## Which of the crystals that contain aluminium had the wanted band gap

Which of 12 crystals that contain aluminium had a band gap of 2.331 eV, within 0.100 eV? The band gap was calculated for one candidate at a time with PBE0@PBE in GPAW. The calculations started from structures that had already been relaxed with r2SCAN. Before the search, the mean atomic mass was on hand for all candidates:

| candidate | structure | mean atomic mass (u) |
|---|---|---|
| Al3SbAs2 | C222_1 | 59 |
| AlGa2SbAs2 | Imm2 | 73 |
| Al3Ga2InAs5P | Cm | 62 |
| AlGa2In3As2P4 | Cm | 65 |
| SrHfAl2O6 | R32 | 42 |
| AlGa4As5 | Imm2 | 68 |
| Sr2TaAlO6 | P4/mmm | 48 |
| AlGa4InAs5P | Cm | 69 |
| Al3SbAs2 | I-4m2 | 59 |
| Al2GaInSbAs3 | Cm | 73 |
| CdAl2O4 | spinel | 33 |
| NaMgAlSe3 | C2/c | 52 |

The choice of candidates drew on a pattern seen earlier in crystals that contain aluminium: where the mean atomic mass was higher, the band gap was mostly smaller.

AlGa2In3As2P4 was calculated first. Its band gap came to 2.119 eV. The result fell short, so a crystal with a lower mean atomic mass came next. Al3Ga2InAs5P, at 62 u, gave 2.430 eV. This crystal met the target, and the search ended there.